Which of 12 crystals that contain mercury has a transverse speed of sound of 1.513 km/s, within 0.030 km/s? Calculations with PET-OMat-S+D3(BJ) in UPET 0.3.1 are run for one candidate at a time.

The starting point is the volume per atom of each candidate, taken from earlier calculations. The table lists them.

| candidate | structure | volume per atom (Å³) |
|---|---|---|
| MgCd6Hg5Te6S6 | P31m | 29.83 |
| Cd3HgSe3S | R3m | 27.98 |
| CsHgSb | P6_3/mmc | 40.24 |
| Zn3HgSeS3 | Pm | 21.71 |
| Cd2HgTe3 | I-4m2 | 34.89 |
| CdHgS2 | P3m1 | 25.60 |
| Zn3HgSeS3 | R3m | 21.72 |
| HgZnTe2 | R3m | 31.60 |
| MgCdHg2SeS3 | Pm | 25.63 |
| Cd2HgSe3 | P3m1 | 28.97 |
| Hg4TeS3 | P-43m | 28.15 |
| HgTe | zinc blende | 35.18 |

In crystals that contain mercury, the transverse speed of sound and the volume per atom have mostly varied in opposite directions in earlier results. The search relies on this tendency when choosing candidates.

Zn3HgSeS3 (Pm) is calculated first. The result is 2.131 km/s. The result is above the target. Moving to a larger volume per atom leads to Cd2HgTe3, whose volume per atom is 34.89 Å³. The calculation gives 1.251 km/s. Fitting a straight line through the last two results points to a volume per atom of about 30.97 Å³. HgZnTe2 is the closest candidate left, at 31.60 Å³, and gives 1.530 km/s. This crystal is therefore the one sought, and the search ends.